Finding which of the 11 crystals that contain tellurium has a mean nearest-neighbour distance of 2.701 Å, within 0.030 Å, meant calculating the candidates one after the other, which I did with PET-OMat-S in UPET 0.3.1.

For every candidate the mean atomic mass was already available, as the table below shows.

| candidate | structure | mean atomic mass (u) |
|---|---|---|
| Pb4Te2SeS | Pmmm | 149.38 |
| Li2AlGaTe2Se2 | P1 | 65.47 |
| NbSbTe8 | P4/m | 123.55 |
| TiReSnTe6 | Cm | 124.27 |
| ZnCd3Te4 | P3m1 | 114.13 |
| TlAgTeS | P1 | 117.98 |
| AlGaTeS2 | Imm2 | 57.69 |
| Zn5TeS4 | I-4m2 | 58.27 |
| TaVTe5Se3 | P1 | 110.68 |
| CrNiTe2 | P-3m1 | 91.47 |
| ZrPbTe3 | P6_3/mmc | 136.24 |

In earlier results for crystals that contain tellurium, the ones with a higher mean atomic mass mostly have a larger mean nearest-neighbour distance too, so I picked candidates with that in mind.

1. The search began with Zn5TeS4, at 2.404 Å.
2. Since the result was below the target, I moved to CrNiTe2, with a higher mean atomic mass of 91.47 u, and got 2.721 Å.

This is therefore the crystal the search was meant to find, reached after two runs.